## Al2O3 (R-3c): the biaxial strain in the (0001) plane required for a specified minimum direct gap

We searched for the biaxial strain in the (0001) plane that brought the minimum direct gap of Al2O3 (R-3c) to 7.402 eV, within 0.030 eV, using mBJ calculations performed with VASP 6.6.1. The geometries used here were taken from earlier relaxations with PBEsol. The grid of settings comprised 0, +0.75, +1.5 and +2.25 % only.

The first run, at 0 %, gave 7.851 eV. The starting run was made at the end of the available range, and its value was too high. Only settings on one side were left, and +1.5 % was tried next. It gave 7.406 eV. The value was within the tolerance, and the search was complete after two runs.